The task is set for AlP (wurtzite). At which biaxial strain in the (0001) plane does its density come to 2.39 g/cm³, within 0.01 g/cm³? Calculations with PBEsol in Quantum ESPRESSO 7.5 are used to answer this. No settings other than -1, 0, +1 and +2 % can be used for the runs.

A first run at 0 % gives 2.36 g/cm³.

-1 % is chosen next. The reason is that the current value is too low and stretching a crystal usually lowers its density. The run at -1 % gives 2.39 g/cm³. With this, the tolerance is met after two runs. No further runs are made.